# Searching among crystals of three elements for a crystal with a chosen mean nearest-neighbour distance

Calculations at the r2SCAN level in VASP are used here to find, one by one, which of 10 crystals of three elements has a mean nearest-neighbour distance of 2.0615 Å, within 0.0400 Å.

Below, each candidate is listed with its known mean atomic mass.

\begin{tabular}{lr}
\hline
candidate & mean atomic mass (u) \\
\hline
InBN2 (P3m1) & 38.41 \\
AlCo2O4 (Imma) & 29.83 \\
In2BiP (R3m) & 117.40 \\
LiIr2Sn (Heusler) & 127.52 \\
CsK3Au4 (Im-3m) & 129.76 \\
CdPbTe2 (R3m) & 143.70 \\
Hf5Pt3Si8 (Pm) & 106.40 \\
Ti2Bi2O7 (Fd-3m) & 56.88 \\
Al2NiCu (P4/mmm) & 44.05 \\
Zr5C2N3 (R-3m) & 52.22 \\
\hline
\end{tabular}

The choice of candidates draws on earlier results for crystals of three elements, in which those with a higher mean atomic mass mostly show a larger mean nearest-neighbour distance.

The search begins with InBN2, which gives 1.7051 Å. Too low. Next is Ti2Bi2O7, whose mean atomic mass of 56.88 u is higher, with a result of 2.0498 Å. That matches 2.0615 Å closely enough, so the search stops after two runs.